## How the share of S replaced by Se controls the lattice parameter b of Cd4TeS3 (Pmm2)

Using PET-OMat-S in UPET 0.3.1, we look for the share of S replaced by Se that brings the lattice parameter b of Cd4TeS3 (Pmm2) to 8.930 Å, within 0.010 Å. We're limited here, because the only settings available for a run are 0, 33.3, 66.7 and 100 %.

Our opening run at 33.3 % yields 8.756 Å. Too low, but one run alone doesn't show the direction, so we try 100 % next and get 8.934 Å. That meets the target. At 100 % we have 8.934 Å, and it took two runs to get there. Between the runs, an interpolation puts the exact value of 8.930 Å at about 98.5 %.